### Screening crystals that contain magnesium for a given bulk modulus

We now ask which of 10 crystals that contain magnesium has a bulk modulus of 39 GPa, within 3 GPa. The bulk modulus is calculated with MACE-MPA-0 in MACE, one candidate at a time. Earlier calculations provide the mean nearest-neighbour distance of every candidate, which we collect here.

| candidate | mean nearest-neighbour distance (Å) |
|---|---|
| BaSrMg4Bi4 (P-3m1) | 3.0758 |
| CaMgRh4O8 (F-43m) | 2.0687 |
| MgBe2As2 (P-3m1) | 2.4096 |
| MgZnO2 (Cmmm) | 1.9680 |
| Mg3SiTe (Pmmm) | 2.6560 |
| Mg3CdHg4O8 (Pm) | 2.0870 |
| MgZn4CdO6 (P3) | 2.0090 |
| CaNdMg4 (F-43m) | 3.2649 |
| Li2MgP (Pnma) | 2.5406 |
| Mg2GeH2O5 (Imm2) | 1.5299 |

To choose among the candidates, we use a trend seen in earlier results for crystals that contain magnesium: those with a larger mean nearest-neighbour distance mostly show a lower bulk modulus.

1. We start the search with Mg2GeH2O5 and obtain 59 GPa.
2. Since the value is too high, the next candidate should have a larger mean nearest-neighbour distance. We take MgZnO2, with 1.9680 Å, which gives 104 GPa.
3. With MgZnO2, the value moved away from the target rather than towards it. The mean nearest-neighbour distance alone does not settle the question, so the search continues. Since the value is too high, the next candidate should have a larger mean nearest-neighbour distance. We take BaSrMg4Bi4, with 3.0758 Å, which gives 34 GPa.
4. That lies below the target, so we look for a smaller mean nearest-neighbour distance. The choice is Mg3SiTe, whose mean nearest-neighbour distance is 2.6560 Å, and the result is 39 GPa.

With this, the target of 39 GPa is met, and the search among the crystals ends.